Finding the share of P replaced by As that gives Al2In2SbP3 (Amm2) the wanted band gap

Using PBEsol in VASP 6.6.1, we look for the share of P replaced by As at which Al2In2SbP3 (Amm2) reaches a band gap of 0.525 eV, allowing 0.020 eV either way. Runs can only be done at the following settings: 0, 33.3, 66.7 and 100 %.

The first run, at 66.7 %, gives 0.217 eV.

That is too low, and from one run we cannot tell which way to go, so the second run is at 0 %. It gives 0.519 eV. The target of 0.525 eV is met within the tolerance, and the search ends here.